# Selection of sheets that contain chlorine by ionisation energy

Among 11 sheets that contain chlorine, one is sought whose ionisation energy equals 8.37 eV, to within 0.05 eV. Candidates are calculated one after another with HSE06, using the unnamed code. The crystal structures used in these calculations had previously been relaxed with PBEsol. The table below lists the band gap of every candidate, taken from earlier calculations.

| candidate | band gap (eV) |
|---|---|
| CuCl2 | 2.47 |
| MgNiCl4 | 4.42 |
| Pd2Pt2Br7Cl | 2.50 |
| CdNiCl4 | 4.43 |
| PdPtBrCl3 | 2.68 |
| PdPtBr2Cl2 | 2.63 |
| CrClO | 3.45 |
| PdPtCl4 | 2.76 |
| MnNiCl4 | 3.55 |
| InClO | 4.26 |
| NiHgCl4 | 3.82 |

The choice of candidates rests on earlier findings for sheets that contain chlorine, according to which their band gaps and ionisation energies mostly increase together.

The first calculation concerns MnNiCl4 and yields an ionisation energy of 7.52 eV.

The value lies below the target. The next candidate is therefore CdNiCl4, with a larger band gap of 4.43 eV, and its calculation yields 8.38 eV.

This crystal is therefore the one sought, and the search concludes.